Using PET-OMat-S in UPET 0.3.1, we searched among 11 crystals of space group I4_1/amd for one whose Young's modulus is 238.88 GPa, allowing a deviation of 10.00 GPa, and calculated the candidates one by one.

For each of the candidates, the volume per atom is available from previous calculations, as shown below.

```json
[
  {"candidate": "SrAg2S2", "volume per atom (Å³)": 24.5},
  {"candidate": "ZrO2", "volume per atom (Å³)": 14.6},
  {"candidate": "MoB", "volume per atom (Å³)": 10.4},
  {"candidate": "CeO2", "volume per atom (Å³)": 18.2},
  {"candidate": "Ge", "volume per atom (Å³)": 19.3},
  {"candidate": "HfCdN2", "volume per atom (Å³)": 12.9},
  {"candidate": "SrSi2", "volume per atom (Å³)": 23.0},
  {"candidate": "TiB", "volume per atom (Å³)": 10.6},
  {"candidate": "NiPd", "volume per atom (Å³)": 13.2},
  {"candidate": "Co3Ni2Pt", "volume per atom (Å³)": 11.7},
  {"candidate": "HfCuN2", "volume per atom (Å³)": 11.6}
]
```

Since earlier work on crystals of space group I4_1/amd found that a larger volume per atom usually accompanies a lower Young's modulus, the candidates were chosen with this in mind. The first candidate was CeO2, whose Young's modulus came out as 61.80 GPa. With the value below the target, we moved to TiB, whose volume per atom of 10.6 Å³ is smaller, and found 387.13 GPa. A linear estimate from the latest two points places the target at a volume per atom of about 14.1 Å³, and ZrO2, whose volume per atom of 14.6 Å³ is closest among those left, gave 120.28 GPa. A straight line through the last two results puts the target at a volume per atom of about 12.8 Å³. Of the remaining candidates, HfCdN2 comes nearest with 12.9 Å³, and it gave 214.18 GPa. The result was too low. We therefore chose a candidate with a smaller volume per atom, Co3Ni2Pt with 11.7 Å³, and obtained 237.28 GPa. The search therefore stopped with this crystal as the one being looked for.